### Dependence of the volume per atom of Au2P3 (C2/m) on strain along [001] under uniaxial stress

For Au2P3 (C2/m), the strain along [001] under uniaxial stress is sought that gives a volume per atom of 18.641 Å³ to within 0.010 Å³. Each setting is evaluated with PBEsol in VASP. Runs can be carried out at 0, +1.5, +3 and +4.5 %, and at no other settings.

For the first run, at 0 %, the value obtained is 18.556 Å³.

As the result is too low and stretching a crystal usually gives it more volume, the search moves to +1.5 %. That run gives 18.643 Å³.

In total two runs were needed, as this result falls within the tolerance.

An interpolation between the calculated points places exactly 18.641 Å³ at about +1.47 %.